The task is to find the strain along [0001] under uniaxial stress that gives Na6BiSb (P-6m2) a volume per atom of 30.01 Å³, to within 0.04 Å³. The runs use PET-MAD-S 1.6 in UPET. Calculations are available only at the following settings: -1, 0, +1 and +2 %.

We start at +1 % and obtain 30.08 Å³.

The value so far is too high. Since stretching a crystal usually gives it more volume, the next run moves to 0 %, which gives 29.88 Å³.

The search ends without a match. Settings 0 % and +1 % are neighbours, and their results enclose the target of 30.01 Å³, yet both miss the tolerance. Closest is +1 % at 30.08 Å³. Linear interpolation places the target near +0.7 %.